### Pressure as a control on the minimum direct gap of ZnGaS2Cl (P2/m)

The question here concerns ZnGaS2Cl (P2/m): for what pressure is its minimum direct gap equal to 1.03 eV, within 0.01 eV? I address it with PBE, as implemented in GPAW 26.7.0. The available data are limited to the settings 0, 1.5, 3 and 4.5 GPa.

I started the search at 0 GPa, where the value comes out as 1.01 eV.

I began at one end of the range of settings, and the result there was too low. All remaining candidates lie on the opposite side, so the second run uses 3 GPa. It gives 1.11 eV.

Because 0 GPa and 3 GPa give results on opposite sides of the target, I next ran at 1.5 GPa, which lies between them, and found 1.06 eV.

No setting meets the tolerance. The target of 1.03 eV lies between the results for 0 GPa and 1.5 GPa, two neighbouring settings, but neither comes close enough. The nearer of the two is 0 GPa, with 1.01 eV, and a straight line between the two results reaches the target at about 0.6 GPa.